### Screening crystals of space group P4/mmm by effective electron mass

We look for an effective electron mass of 0.457 mₑ, to within 0.020 mₑ, among 14 crystals of space group P4/mmm, calculating the candidates one by one with AM05 in VASP. The table below gives the minimum direct gap for each candidate, as obtained in earlier calculations.

| candidate | minimum direct gap (eV) |
|---|---|
| HfSnSO2 | 0.664 |
| Ba2ZrSnO6 | 2.610 |
| SrMgO2 | 1.942 |
| SrMgS2 | 1.617 |
| CaZrAl2O6 | 2.422 |
| Ca2ZrSnO6 | 3.114 |
| LiZr2AsO6 | 1.048 |
| BaHfSO2 | 2.371 |
| Ba2ZrTiO6 | 2.338 |
| ScAl2GaN4 | 0.672 |
| LiZr2SbO6 | 2.060 |
| LuYAl2O6 | 3.571 |
| Ba2TiPbO6 | 1.238 |
| YScAl2N4 | 0.357 |

Previous results for crystals of space group P4/mmm point to a simple trend, in which those with a larger minimum direct gap mostly also have a larger effective electron mass. The choice of candidates follows this trend.

The first candidate is Ca2ZrSnO6, and its effective electron mass comes out as 0.328 mₑ. That is too low, so next comes a crystal with a larger minimum direct gap: LuYAl2O6, whose minimum direct gap is 3.571 eV. It gives 0.446 mₑ. This is the crystal we were looking for, and the search ends here.